Using PBEsol in GPAW, we look for the biaxial strain in its plane that gives WTe2 (single layer) a mean nearest-neighbour distance of 2.7250 Å, within 0.0009 Å. For this question the available settings are -1.6, -0.8, 0, +0.8 and +1.6 %, and the answer must be drawn from among them.

The search starts at -0.8 %, where the calculation gives 2.7232 Å. It helps here to recall that stretching a crystal usually moves its atoms apart. The value obtained so far is too low, so the next run uses 0 %, on the side this indicates, and yields 2.7279 Å. Between the results for -0.8 % and 0 %, which are neighbours among the available settings, lies the target of 2.7250 Å. Neither result falls within the tolerance, so no setting satisfies the search. The nearer is -0.8 %, giving 2.7232 Å, and a straight line between the two results would reach the target at about -0.49 %.